# Finding a target electron affinity among films with (11-20) faces that contain tin

The task was to find a crystal with an electron affinity of 3.57 eV, within 0.03 eV, among 11 films with (11-20) faces that contain tin. Calculations used r2SCAN+rVV10 in VASP, one crystal after another. The crystal structures had been relaxed with PBEsol before these calculations. The table shows the band gap of the candidates, as found in earlier calculations.

```
candidate	crystal structure	film	band gap (eV)
Ge3Sn(11-20)	R3m	8.3 Å, H-capped	1.029
Ge2SnSe2S(11-20)	P3m1	4.0 Å	1.294
Si6SnC(11-20)	R3m	3.7 Å	0.213
GeSnTeS(11-20)	R3m	8.3 Å	0.805
GeSnTeSe(11-20)	R3m	4.2 Å	0.947
Mg3Zn5Sn2O10(11-20)	–	8 Å, Sn at the surface	2.162
Sn2PbS3(11-20)	P-3m1	8.2 Å	1.075
Si2GeSn(11-20)	R3m	8.2 Å, H-capped	1.396
SnC(11-20)	wurtzite	7.1 Å, H-capped	2.885
SnPbTeS(11-20)	R3m	8.6 Å	1.024
MgSnN2(11-20)	R3m	3.4 Å	1.481
```

Among films with (11-20) faces that contain tin, a larger band gap had mostly gone with a smaller electron affinity in earlier results. We used this to choose.

The search began with SnC(11-20), which gave 2.07 eV. Below the target. A crystal with a smaller band gap was needed. We took Sn2PbS3(11-20) (1.075 eV), which gave 3.52 eV. A straight line through the last two results put the target at a band gap of about 1.013 eV. Of the crystals left, SnPbTeS(11-20) came nearest, with 1.024 eV. It gave 3.63 eV. Too high. The next candidate needed a larger band gap. Ge3Sn(11-20) had 1.029 eV and gave 3.58 eV. The crystal matched the target. We stopped here.